Screening crystals of space group I-4 that contain arsenic for a target elastic constant C12

Sequential PET-OMat-S+D3(BJ) calculations in UPET are used to identify, among 9 crystals of space group I-4 that contain arsenic, a crystal with an elastic constant C12 of 33 GPa within 1 GPa. Previously calculated formation energies for all candidates are as follows.

```
candidate   formation energy (eV/atom)
Ga4InAs4P                       -0.276
Ga5AsP4                         -0.380
AlGa4As5                        -0.313
Ga4InAs5                        -0.259
In5AsP4                         -0.180
Al5AsP4                         -0.543
MgCdSn2As4                      -0.155
Ga5Sb4As                        -0.121
Ga4InAsP4                       -0.335
```

Previous results for crystals of space group I-4 that contain arsenic establish a tendency for the elastic constant C12 to be lower where the formation energy is higher. The search makes use of this.

The first calculation, for Ga5AsP4, yields 45 GPa. The next candidate, Ga5Sb4As, has a higher formation energy of -0.121 eV/atom, chosen because the last result was too high. Its result is 32 GPa. This is the crystal that was sought, and the search ends.